At what shear strain between [0001] and [11-20] does the mean nearest-neighbour distance of LiNbO3 (R3c) come to 1.910 Å, within 0.001 Å? Calculations with PBEsol in Quantum ESPRESSO answer this. The available settings are limited to 0, +2.25, +4.5 and +6.75 %.

Our first try is at 0 %, which gives 1.917 Å. The value from the first run, made at one end of the range of settings, is too high. The remaining candidates all lie on one side of it. Taking +4.5 % next, we get 1.904 Å. Drawing a straight line through the last two results, we expect the target near +2.4 %. We take the closest available setting, +2.25 %, and get 1.910 Å. This lies within the tolerance around the target of 1.910 Å, and the search stops after three runs.